The question here is which biaxial strain in the (0001) plane brings the volume per atom of Nb2WC3 (P-3m1) to 10.66 Å³, with a tolerance of 0.02 Å³. The runs were done with PET-OMAD-S in UPET 0.3.1. The set of possible settings is limited to -2, -1, 0, +1 and +2 %.

Our first run is at +2 %. It yields 10.95 Å³. The value so far is too high. Since stretching a crystal usually gives it more volume, the next run uses 0 %, which gives 10.76 Å³. A straight line through the two latest results hits the target at about −1.1 %. The closest setting is −1 %, with a result of 10.67 Å³. The result lies within the tolerance, and the search is done after three runs.